## Finding the share of Si replaced by Sn that gives Si (P6_3/mmc) the wanted lattice parameter a

For Si (P6_3/mmc), we look for the share of Si replaced by Sn at which the lattice parameter a comes to 4.2863 Å, allowing 0.0300 Å either way. We use PET-OMAD-S in UPET 0.3.1 for each calculation. The available settings are 0, 25, 50, 75 and 100 %, and runs can only be done at these values.

We start at 25 % and get 4.0092 Å. That is too low, and one run alone does not tell us which way to go, so we make a second run at 75 %. It gives 4.3957 Å.

Following a straight line through the last two runs, the target should be at about 61 %. So we try 50 %, the nearest available setting, and get 4.2232 Å. Between 50 % and 75 % there are no other settings to try, and the target of 4.2863 Å falls between their results. Neither result is within the tolerance, though. The best we have is 50 %, at 4.2232 Å. A straight-line estimate puts the target at about 59 %.

For an overview, the following table collects all the runs in the order they were carried out.

| share replaced (%) | a (Å) |
|---|---|
| 25 | 4.0092 |
| 75 | 4.3957 |
| 50 | 4.2232 |